The task: find among 13 crystals of four elements one whose effective electron mass is 0.567 mₑ, within 0.030 mₑ. I worked through the candidates one at a time with r2SCAN in VASP. Before these calculations, I had relaxed the crystal structures with PBE.

Before choosing, it helps to look at the band gap of the candidates, which earlier calculations have already supplied. The table below gathers them.

\begin{tabular}{lrr}
\hline
candidate & structure & band gap (eV) \\
\hline
SrSn2PbO6 & Pmm2 & 1.680 \\
CsRbSnCl6 & F-43m & 3.036 \\
ZrHfPb2O6 & R3m & 3.502 \\
AlInBN3 & P3m1 & 0.424 \\
Ba2TaAlO6 & Fm-3m & 3.983 \\
Sr3HfTi2O9 & P4/mmm & 2.140 \\
BaHfAl2O6 & Imm2 & 4.392 \\
Mg2Cd3SeS4 & R3m & 1.449 \\
SrHfAl2O6 & P4/mmm & 2.503 \\
AlGaSbAs & Pm & 0.421 \\
Al3Ga3AsP5 & Pmm2 & 1.729 \\
Sc2AlInN4 & Pmmm & 1.278 \\
Na6IBrO2 & P4/mmm & 2.490 \\
\hline
\end{tabular}

Earlier results for crystals of four elements show that those with a larger band gap mostly have a larger effective electron mass, and I used this to guide my choice.

1. I began with AlGaSbAs and got 0.049 mₑ.
2. The value is too low, so the next candidate has a larger band gap: Na6IBrO2, at 2.490 eV, giving 0.319 mₑ.
3. The linear estimate from the last two results is a band gap of about 4.390 eV. BaHfAl2O6, with 4.392 eV, is nearest among those left and gives 1.528 mₑ.
4. Fitting a straight line to the last two results suggests a band gap of about 2.880 eV. The nearest remaining candidate, CsRbSnCl6 with 3.036 eV, gives 0.642 mₑ.
5. Drawing a straight line through the last two results, I expect the target near a band gap of 2.921 eV. The closest candidate left is SrHfAl2O6, at 2.503 eV, which gives 0.620 mₑ.

So the trail goes cold. The rule behind my search, read together with the values already in hand, points to a band gap somewhere from 2.490 eV to 2.503 eV. None of the untried crystals has one there. Of everything I computed, SrHfAl2O6 came nearest, with 0.620 mₑ.